The pressure at which BaO (NiAs type) attains an effective electron mass of 0.51 mₑ, within 0.01 mₑ, is sought through calculations with r2SCAN in VASP. The computed data cover only the settings 0, 4, 8, 12 and 16 GPa.

Run one, at 0 GPa, gives 0.56 mₑ. A value above the target at the outermost setting leaves settings on one side only. The next, 4 GPa, yields 0.53 mₑ. By a straight line through the two latest runs, the target lies at about 6.7 GPa, so 8 GPa is next, giving 0.51 mₑ. This meets the target within the tolerance and concludes the search.